Goal: find the biaxial strain in the (010) plane at which the density of Ti2CoNiSi2 (Amm2) reaches 5.93 g/cm³, within 0.02 g/cm³. Calculations with PBEsol in the unnamed code answer this. We can run at -3, -1.5, 0, +1.5 and +3 %, nothing in between.

A first calculation at 0 % yields 5.89 g/cm³. Next run: -3 %, chosen because the value is too low and stretching a crystal usually lowers its density. It gives 6.09 g/cm³.

The results at -3 % and 0 % bracket the target. A run at -1.5 %, in between, gives 5.99 g/cm³. No available setting gives 5.93 g/cm³ within the tolerance. Between the neighbours -1.5 % and 0 % it would be reached at about -0.6 %, judging by a straight line through their results. Closest run: 0 %, 5.89 g/cm³.